The task is to find, among 13 point defects in crystals that contain bismuth, a crystal with a defect formation energy of 1.94 eV give or take 0.20 eV. We work through the candidates one by one, using r2SCAN+rVV10 in the unnamed code.

Here are the values of maximum shift of a host atom for the candidates, known from earlier calculations.

```
candidate   crystal structure                                                defect  max. shift of a host atom (Å)
GeBiSbTe4                 R3m                          Sb vacancy, cell of 27 atoms                           0.28
BiSb3Te5Se                R3m            Te vacancy (site 3 of 5), cell of 29 atoms                           0.24
GeBi3SbSe7               P3m1     Sb-on-Se antisite (site 5 of 7), cell of 36 atoms                           0.08
YPtBi            half-Heusler                    Pt-on-Y antisite, cell of 24 atoms                           0.09
Ge2BiSbTe5                R3m                      F interstitial, cell of 37 atoms                           1.21
LaBiTeO2                 I4mm                   Bi-on-La antisite, cell of 25 atoms                           0.06
Pb2Bi2Te5               P-3m1                   Te-on-Bi antisite, cell of 36 atoms                           0.31
GeBiSb3Se7               P3m1     Se-on-Sb antisite (site 3 of 3), cell of 36 atoms                           0.21
GeBi4Te7                P-3m1     Te-on-Bi antisite (site 1 of 2), cell of 36 atoms                           0.07
GeBi2Te4                  R3m  Te vacancy (next to 3 Bi and 3 Ge), cell of 27 atoms                           0.19
CuBi                NiAs type                   Bi-on-Cu antisite, cell of 32 atoms                           0.26
LiBiO3                    R-3                          Bi vacancy, cell of 39 atoms                           0.30
GaGe3BiTe6                R3m            Te vacancy (site 2 of 6), cell of 32 atoms                           0.33
```

When choosing among point defects in crystals that contain bismuth, it helps that a larger maximum shift of a host atom has mostly gone with a lower defect formation energy in earlier results for such crystals. We let this guide the search.

First up is the F interstitial in Ge2BiSbTe5. Its defect formation energy is -2.14 eV.

The result is below the target. We therefore move to a smaller maximum shift of a host atom and try the Te vacancy in GaGe3BiTe6 (0.33 Å), which gives 1.25 eV.

Joining the last two results with a straight line points to a maximum shift of a host atom of about 0.15 Å. Among the remaining crystals, the Te vacancy in GeBi2Te4 is closest with 0.19 Å. It yields 1.92 eV.

This is the crystal that meets the target, found after three runs.